The question is which of 13 crystals that contain tungsten has a mean nearest-neighbour distance of 1.86 Å, within 0.03 Å. The mean nearest-neighbour distance is calculated one candidate at a time with SevenNet-0 in SevenNet. For every candidate, the mean atomic mass is known in advance. It is listed below.

```
candidate          mean atomic mass (u)
WMoO6 (P4mm)                       47.0
WMo6 (R-3)                        108.5
NbW3Si7Ge (Imm2)                   76.1
W6C5 (C2/m)                       105.7
TiTaW2 (Pmmm)                     149.1
WAs (I4_1md)                      129.4
Co6WMo (P-6m2)                     79.2
RuW (WC type)                     142.5
Nb2W (P-3m1)                      123.2
W2MoTeO12 (Pmmm)                   49.0
WMo (Cmmm)                        139.9
AlGaW2S8 (Cm)                      60.1
TaW3C2 (P6_3/mmc)                 126.1
```

The choice of candidates follows a trend seen in earlier results for crystals that contain tungsten. In these, a higher mean atomic mass usually comes with a larger mean nearest-neighbour distance. The search begins with TiTaW2, which gives a mean nearest-neighbour distance of 2.78 Å. The target is lower than this result. A candidate with a lower mean atomic mass is therefore chosen. W2MoTeO12, at 49.0 u, gives 1.92 Å. The result exceeds the target. So we choose WMoO6, whose mean atomic mass is lower at 47.0 u. Its result is 1.86 Å. This crystal meets the requirement. The search ends after three runs.